### Looking through crystals that contain thallium for the right minimum direct gap

Which of the 9 crystals that contain thallium has a minimum direct gap of 1.770 eV, give or take 0.100 eV? I checked one candidate at a time with LDA calculations in SIESTA. From calculations done before, the formation energy of each candidate is as follows:

\begin{tabular}{lrr}
\hline
candidate & structure & formation energy (eV/atom) \\
\hline
LiTlI2 & P4/mmm & -1.147 \\
InTlS2 & R-3m & -0.695 \\
ZnTlF3 & cubic perovskite & -2.384 \\
InTlI2 & P4/mmm & -0.854 \\
NaTlF2 & R-3m & -2.372 \\
Tl4SnS4 & P-43m & -0.408 \\
YTlO3 & R32 & -2.534 \\
AlTlF4 & P4/mmm & -3.268 \\
NaTlI2 & P4/mmm & -1.240 \\
\hline
\end{tabular}

To choose, I relied on what earlier results show for crystals that contain thallium: where the formation energy is higher, the minimum direct gap is mostly smaller.

ZnTlF3 came first and gave 3.870 eV.

With the result too high, InTlI2 came next because of its higher formation energy (-0.854 eV/atom). It gave 1.246 eV.

The last two results, joined by a straight line, point to a formation energy of about -1.160 eV/atom. Among those left, LiTlI2 is closest with -1.147 eV/atom. Its result was 1.731 eV.

That matches the target of 1.770 eV, so the search among the crystals ended here after three runs.